## Screening crystals that contain gallium for a target shear modulus

We look for a crystal among 11 crystals that contain gallium whose shear modulus is 80.4 GPa, to within 4.0 GPa. Each candidate is calculated in turn, using PBEsol in Quantum ESPRESSO. The table below gives the volume per atom of each candidate, taken from earlier calculations.

| candidate | volume per atom (Å³) |
|---|---|
| ScGa2InO6 (P-3m1) | 11.2 |
| GaInN2 (P-4m2) | 13.3 |
| GaBAs2 (I-42d) | 17.6 |
| Al2Ga2InP5 (I-4m2) | 21.2 |
| Al2GaAsP2 (I-4m2) | 21.1 |
| GaAlN2 (P3m1) | 10.9 |
| Na2GaCoO4 (C2/m) | 9.8 |
| GaInCu2Se4 (I-4) | 22.7 |
| VGaFe2 (Heusler) | 11.2 |
| Ga2O3 (R-3c) | 9.7 |
| ScAl2GaN4 (R3m) | 9.3 |

The choice of candidates follows a trend seen in earlier results for crystals that contain gallium. In these, a larger volume per atom usually comes with a lower shear modulus.

The search begins with Na2GaCoO4, which gives a shear modulus of 87.2 GPa. The value is above the target. The next candidate needs a larger volume per atom. ScGa2InO6 has 11.2 Å³ and gives 80.5 GPa. This crystal fulfils the target of 80.4 GPa. The search is complete.